The task here is to find the number of layers at which Ga2TeSe (R3m) has a minimum direct gap of 0.80 eV, allowing 0.04 eV either way. The calculations use LDA in VASP. Before these calculations, I relaxed the crystal structures with PBE+D3(BJ). For this question, I am limited to 1, 2, 3 and 4 layers.

A run at 4 layers comes first, and it yields 0.37 eV. My first run used a setting at the end of the range, and its value came out too low. Only settings on one side remain, so I try 2 layers next, which gives 0.83 eV. This result lies within the tolerance of the target value, so no further run is needed.